Finding a crystal with a target effective hole mass among crystals that contain indium

We look for a crystal among 14 crystals that contain indium with an effective hole mass of 3.71 mₑ, to within 0.10 mₑ. Each candidate is calculated separately, using rSCAN in VASP 6.6.1. We did not relax the structures with the same method: that step was done with PBE.

Earlier calculations have already provided the band gap of these candidates. They are listed here.

| candidate | structure | band gap (eV) |
|---|---|---|
| In2SiO5 | Pnma | 2.6 |
| GaInBi2O6 | P-6m2 | 1.6 |
| Lu2GaInO6 | P-6m2 | 2.6 |
| Al3InP4 | P3m1 | 1.8 |
| GaInBi2O6 | R3 | 3.5 |
| InBN2 | R3m | 1.0 |
| GaInN2 | P3m1 | 0.5 |
| GaIn2BiO6 | R3 | 2.0 |
| Al3InO6 | Pm | 2.1 |
| Y3Al2InN6 | P3m1 | 1.5 |
| Al3In2Sb4As | Imm2 | 0.7 |
| ScInN2 | P-3m1 | 1.1 |
| Sc2GaInO6 | P-6m2 | 2.7 |
| Al2Ga3InN6 | P3m1 | 1.2 |

Among crystals that contain indium, a larger band gap has mostly gone with a larger effective hole mass in earlier results, and the search uses this to choose the next candidate.

First up is Al3InO6, with a result of 2.99 mₑ. Since the value is too low, we pick In2SiO5, whose band gap is larger at 2.6 eV. The calculation gives 3.71 mₑ. Its result is within the tolerance, so the search stops here with this crystal as the answer.